Which of the crystals that contain tin has the Young's modulus we want

We're looking among 12 crystals that contain tin for one with a Young's modulus of 40.79 GPa, to within 5.00 GPa. We work through them one by one, using PET-OMat-S in UPET.

From earlier calculations we already know the volume per atom for every candidate. The table lists them.

```
candidate      structure  volume per atom (Å³)
CoAuSn8             C222                  24.5
Si4Ge6SnPb            P1                  24.7
NiCuAgSn          Pmn2_1                  15.3
Li2Cu2SnS4         I-42m                  20.0
Na2WSnO6             R-3                  12.2
Cr4Sn2CN           P-3m1                  13.0
Ge4SnC3             P3m1                  16.1
Ni2AgAuPd2Sn2       P3m1                  18.8
SnBi           rock salt                  32.1
Si3Ge2SnPb2C4         P1                  17.7
Cu5PdSn2            Pmm2                  14.8
Si5SnC6               R3                  11.4
```

Looking at earlier results for crystals that contain tin, we see that a larger volume per atom usually comes with a lower Young's modulus. That tells us where to look.

1. The first candidate is Cu5PdSn2, which gives 91.49 GPa.
2. Since the result is above the target, we pick Si3Ge2SnPb2C4 with its larger volume per atom of 17.7 Å³. That gives 91.72 GPa.
3. So Si3Ge2SnPb2C4 took us further from the target, even though volume per atom said otherwise. Volume per atom is only a rough guide, and the search continues. Since the result is above the target, we pick Li2Cu2SnS4 with its larger volume per atom of 20.0 Å³. That gives 48.86 GPa.
4. The value being too high, the search turns to Si4Ge6SnPb, which has a larger volume per atom (24.7 Å³). Its calculated value is 91.26 GPa.
5. So Si4Ge6SnPb took us further from the target, even though volume per atom said otherwise. Volume per atom is only a rough guide, and the search continues. Since the result is above the target, we pick SnBi with its larger volume per atom of 32.1 Å³. That gives 40.40 GPa.

That matches the target of 40.79 GPa within the tolerance, so this crystal is the one we wanted.